Among 15 crystals of space group Fd-3m that contain oxygen, a crystal with a density of 8.1 g/cm³ is sought, within a tolerance of 0.2 g/cm³. Each candidate is calculated in turn, with PBE in the unnamed plane-wave code. For all candidates, the mean atomic mass is available in advance. The values are as follows.

| candidate | mean atomic mass (u) |
|---|---|
| VAgO3 | 41 |
| In2Ge2O7 | 44 |
| AgPO3 | 37 |
| TaAgO3 | 67 |
| MnO2 | 29 |
| CsSe2O6 | 43 |
| CsS2O6 | 33 |
| La2Zr2O7 | 52 |
| In3O4 | 58 |
| Nd2Hf2O7 | 69 |
| NaTe2O6 | 42 |
| Sm2Hf2O7 | 70 |
| AgNbO3 | 50 |
| AgSbO3 | 56 |
| LiReO4 | 43 |

Among crystals of space group Fd-3m that contain oxygen, a higher mean atomic mass has in earlier results mostly gone with a higher density, and the selection is made accordingly.

The search began with CsS2O6. Its density came out as 4.7 g/cm³. The value lies below the target. The next calculation was for TaAgO3, which has a higher mean atomic mass (67 u), and the result was 7.7 g/cm³. As the value is too low, the search moved to a higher mean atomic mass, choosing Sm2Hf2O7 (70 u). The calculation gave 8.5 g/cm³. Drawing a straight line through the previous two results pointed to a mean atomic mass of about 68 u. Among those left, Nd2Hf2O7 (69 u) was closest. Its result was 8.2 g/cm³. This identifies the crystal in question, and no further candidates were examined.